# Search for an effective electron mass target among crystals of space group I-42d that contain oxygen

Which of the 11 crystals of space group I-42d that contain oxygen has an effective electron mass of 0.30 mₑ, to within 0.01 mₑ? Calculations with PBEsol in GPAW 26.7.0 answer this, taking one candidate at a time. The band gap of each candidate is known from earlier calculations and is listed below.

| candidate | band gap (eV) |
|---|---|
| GePbH2O4 | 3.81 |
| Mg2GeO4 | 3.21 |
| SiO2 | 5.80 |
| GeO2 | 3.60 |
| Mg2SiO4 | 4.60 |
| NaInO2 | 1.44 |
| Mg2SnO4 | 2.11 |
| Mg2TiO4 | 4.27 |
| BaGeH2O4 | 4.32 |
| SrGeH2O4 | 4.25 |
| SnO2 | 2.37 |

For crystals of space group I-42d that contain oxygen, earlier results indicate that the effective electron mass is mostly larger where the band gap is larger. The search uses this as a guide.

Run 1: GeO2, 0.50 mₑ. Too high. Next: Mg2GeO4, with a smaller band gap (3.21 eV). Result: 0.35 mₑ. The result exceeds the target. The next candidate has a smaller band gap: SnO2 (2.37 eV), giving 0.50 mₑ. The result for SnO2 runs counter to the expected trend and moves away from the target, which shows that more than the band gap is involved. Further candidates are calculated. Since the value lies above the target, Mg2SnO4 is chosen for its smaller band gap of 2.11 eV. It yields 0.31 mₑ. With this result the crystal matches the target of 0.30 mₑ within the tolerance, and the search stops.